We want to know at which pressure the volume per atom of CdAuSb (P4/nmm) comes to 23.36 Å³, allowing 0.06 Å³ either way. LDA calculations in the unnamed code will tell us. In this exercise, calculations are limited to 0, 1, 2, 3 and 4 GPa.

At 0 GPa, the first calculation gives 23.80 Å³. So far the value is too high. Since pressure lowers the volume per atom, the next run uses 2 GPa, which gives 23.20 Å³. Fitting a straight line through the last two runs gives about 1.5 GPa for the target. The next run is therefore at 1 GPa, the nearest available setting, and gives 23.49 Å³. No setting reaches the target. The neighbouring settings 1 GPa and 2 GPa give results on either side of 23.36 Å³, but neither is within the tolerance. The closest is 1 GPa, with 23.49 Å³. A straight line between the two results reaches 23.36 Å³ at about 1.4 GPa.